Calculations with PBEsol in Quantum ESPRESSO determine the biaxial strain in the (111) plane at which PbSe (rock salt) has an in-plane stress of -0.722 GPa, to within 0.070 GPa. The available settings are limited to -1, -0.5, +0.5 and +1 %.

First run, at -0.5 %: -0.366 GPa. The last result was too high. Given that more stretching needs more tensile stress, -1 % is chosen next. It yields -0.747 GPa. The target was -0.722 GPa. This result is within tolerance, and the search stops here. Exactly -0.722 GPa corresponds, by interpolation, to about -0.967 %.